We're looking through 16 crystals that contain strontium for an effective hole mass of 1.86 mₑ, with a tolerance of 0.10 mₑ. The effective hole mass of each candidate is calculated with PBE in CP2K as we go.

Earlier calculations have the minimum direct gap for all the candidates, listed below.

| candidate | structure | minimum direct gap (eV) |
|---|---|---|
| SrLiP | P-62m | 1.55 |
| BaSrTi2O6 | Pmm2 | 2.28 |
| Sr2H3I | P-3m1 | 2.86 |
| Sr3HfSn2O9 | P4/mmm | 1.96 |
| SrTi2PbO6 | Amm2 | 2.62 |
| Ba2SrZr2Nb2O12 | R-3m | 2.04 |
| SrCaTi2O6 | Amm2 | 2.47 |
| SrCa2Zr2Nb2O12 | R-3m | 2.13 |
| SrZrTiPbO6 | Pm | 2.88 |
| Sr2TiPbO6 | Amm2 | 1.59 |
| Sr2PdTeO6 | I4/m | 0.91 |
| SrPbF4 | R-3m | 4.94 |
| Sr2YSbO6 | Fm-3m | 3.32 |
| SrHfAl6O12 | C2 | 3.47 |
| SrTe | rock salt | 2.47 |
| Sr2YInTe5 | Cmc2_1 | 0.84 |

We can lean on earlier results here. For crystals that contain strontium, a larger minimum direct gap mostly comes with a larger effective hole mass.

The search opens with Ba2SrZr2Nb2O12, with an effective hole mass of 1.40 mₑ. The result lies below the target. The next candidate therefore has a larger minimum direct gap, namely SrCaTi2O6 at 2.47 eV, and gives 1.26 mₑ. That didn't go as expected. With SrCaTi2O6 we landed further from the target, so clearly the minimum direct gap isn't all that matters. Since the result is too low, SrZrTiPbO6 follows, its minimum direct gap being larger at 2.88 eV. It gives 1.81 mₑ. That matches 1.86 mₑ, so the search ends here after three runs.